# Setting the mean nearest-neighbour distance of GaP (zinc blende) through the choice of shear strain between [001] and [110]

We seek the shear strain between [001] and [110] at which the mean nearest-neighbour distance of GaP (zinc blende) reaches 2.337 Å within 0.001 Å, using calculations with r2SCAN in VASP 6.6.1. The accessible settings are limited to 0, +1.5, +3 and +4.5 %.

A first run at 0 % gives 2.359 Å. The value from the first run, made at an extreme setting, exceeds the target. The search therefore moves to the settings on one side, starting with +1.5 %, which gives 2.351 Å. A linear estimate from the last two runs puts the target at about +4.1 %. The nearest setting available is +4.5 %, which gives 2.337 Å. This lies within tolerance, so the search stops after three runs.